For BaCO3 (R3m), the strain along [0001] under uniaxial stress is varied until the band gap reaches 4.47 eV, within 0.01 eV. Each value comes from PBEsol in Quantum ESPRESSO 7.5. The calculations can be run at 0, +1.5, +3 and +4.5 % and at no other settings.

A first run at 0 % yields 4.52 eV.

+3 % is tried next and gives 4.43 eV. It was the only direction left, because the first run used an extreme setting and its value was too high.

The last two runs, joined by a straight line, point to about +1.7 %. The closest setting we can use is +1.5 %, giving 4.47 eV.

This is within tolerance: +1.5 % gives 4.47 eV against a target of 4.47 eV, after three runs.